We want the net spin moment per atom of MnPtTe2 (P-3m1) to be 1.15 μB, within 0.01 μB. The question is which thickness of a film with (10-10) faces gives this. Calculations with PBE in VASP 6.6.1 answer it. Only the following settings can be computed: 3.7, 7.4, 11.1 and 14.8 Å.

Start with 3.7 Å. The calculation returns 1.23 μB. The first run used a setting at one end of the range, and its value is too high. Only settings on one side remain. The next run uses 7.4 Å. It gives 1.21 μB. The last step went the right way, but not far enough. So the next run is at 11.1 Å, further on. It gives 1.16 μB. That is within the tolerance, and no further run is needed.